Target: a maximum zone-centre phonon frequency without LO shift of 132.9 cm⁻¹, give or take 20.0 cm⁻¹. Candidates: 9 crystals of two elements. Method: revPBE+D3(BJ) in CP2K, one crystal per run.

From earlier calculations, the mean nearest-neighbour distance of each candidate is already known:

| candidate | structure | mean nearest-neighbour distance (Å) |
|---|---|---|
| SiSe2 | rutile | 2.42 |
| GaN | wurtzite | 1.96 |
| ZnS | wurtzite | 2.32 |
| LaHg2 | P6/mmm | 3.08 |
| LaCu2 | P6/mmm | 2.69 |
| LaAs | rock salt | 3.05 |
| BaB6 | Pm-3m | 1.93 |
| As2Se3 | C2/m | 2.54 |
| ZnSe | wurtzite | 2.44 |

In earlier results for crystals of two elements, mean nearest-neighbour distance and maximum zone-centre phonon frequency without LO shift mostly move in opposite directions: a larger mean nearest-neighbour distance, a lower maximum zone-centre phonon frequency without LO shift. That tells us where to look.

We start with ZnS, which gives 349.5 cm⁻¹.

Too high, so we go to a larger mean nearest-neighbour distance: As2Se3 (2.54 Å), which gives 247.1 cm⁻¹.

A straight line through the last two results puts the target at a mean nearest-neighbour distance of about 2.79 Å. Of the candidates left, LaCu2 comes nearest, at 2.69 Å, and gives 203.1 cm⁻¹.

On a straight line through the last two points, the target needs a mean nearest-neighbour distance of roughly 2.93 Å. Nearest among those left: LaAs, at 3.05 Å. It gives 143.4 cm⁻¹.

This crystal meets the condition, and the search ends here.